Goal: a bulk modulus of 150.07 GPa for SiGe (zinc blende), within 7.00 GPa, by choice of share of Ge replaced by C. The runs are done with PBE in VASP. Only the settings 0, 25, 50, 75 and 100 % are available for runs.

At 0 %, the first calculation yields 74.21 GPa. The first result, taken at an end of the range, was too low. This leaves only one direction open. Running with 50 % gives 112.99 GPa.

Fitting a straight line to the last two results puts the target near 98 %. The run at 100 %, the nearest setting, gives 212.43 GPa. A straight line through the last two runs reaches the target at about 69 %. The nearest available setting is 75 %, which gives 152.49 GPa. The deviation from the target of 150.07 GPa is within the tolerance, so no further runs are needed.